### Solution: choosing among crystals that contain tin by minimum direct gap

The task is to find, among 11 crystals that contain tin, a crystal whose minimum direct gap is 5.1 eV to within 0.1 eV. The minimum direct gap is computed with PBE+D3 in VASP, one crystal after another. Each crystal structure was first relaxed with PBE, and the calculations started from these geometries.

The following table gives the known mean atomic mass of each candidate.

```
candidate,structure,mean atomic mass (u)
Si3SnC4,P3m1,31
Hg2SnF6,P-31m,70
Mg2SnO4,Pbam,33
ZnSnO3,R-3,46
GeSnO4,Cmmm,43
Li2SnF6,P-31m,27
Cd2SnO4,Pbam,58
GeSnO4,P2_1/c,43
ZnSnO3,Pnma,46
GeSnO3,R32,48
SnSiO4,Pmn2_1,35
```

Earlier results for crystals that contain tin show that those with a higher mean atomic mass mostly have a smaller minimum direct gap. We use this to decide which candidate to try next. We start with Si3SnC4 and obtain 2.6 eV. As the value falls short of the target, the next candidate is chosen with a lower mean atomic mass. This is Li2SnF6 (27 u), which yields 5.1 eV. The search ends here, since this is the crystal we wanted.